**Identifying a candidate with the required band gap among crystals that contain aluminium**

This section searches 14 crystals that contain aluminium for one with a band gap of 4.61 eV within 0.10 eV. Each candidate's band gap is calculated in turn with HSE06@PBE, using GPAW. The crystal structures were relaxed beforehand with PBEsol, a different method from the one used for the values here. Each candidate's mean atomic mass is known beforehand and is given in the table below.

```
candidate  structure  mean atomic mass (u)
AlGaAsN           Cm                    46
CaAl2SnO6        R-3                    31
Sr2TaAlO6     P4/mmm                    48
Al5Sb3AsP         Cm                    61
Al5SbAs3P         Cm                    51
Al2S3           R-3c                    30
LuYAl2O6       Fm-3m                    41
AlGa2N3       P6_3mc                    35
AlGa3O6           R3                    33
AlPb2SbO6     P4/mmm                    66
Al7Te10          R32                    86
AlGa2P3       P6_3mc                    43
AlGa4InP6         Cm                    51
NaLiAl2S4     C222_1                    27
```

In earlier work on crystals that contain aluminium, those with a higher mean atomic mass were mostly found to have a smaller band gap. Candidates are picked with this in mind.

1. Starting with Al5Sb3AsP gives a band gap of 1.39 eV.
2. This is too low, so a crystal with a lower mean atomic mass comes next: NaLiAl2S4, whose mean atomic mass is 27 u. It gives 4.60 eV.

This crystal is therefore the one being looked for.